Which biaxial strain in the (001) plane gives Ta3N5 (Cmcm) the wanted density

The target was a density of 9.95 g/cm³ for Ta3N5 (Cmcm), within 0.02 g/cm³, reached by varying the biaxial strain in the (001) plane. The calculations used PBE in VASP. Runs were possible only at -1.6, -0.8, 0, +0.8 and +1.6 %.

The first run, at +1.6 %, gave 9.57 g/cm³. The value so far was too low. Since stretching a crystal usually lowers its density, the next run used 0 %, which gave 9.77 g/cm³. A straight line through the two latest runs gave about -1.44 % for the target, so the next run was at -1.6 %, the closest available. It gave 9.96 g/cm³. The tolerance was met at this point, and the search for 9.95 g/cm³ was complete.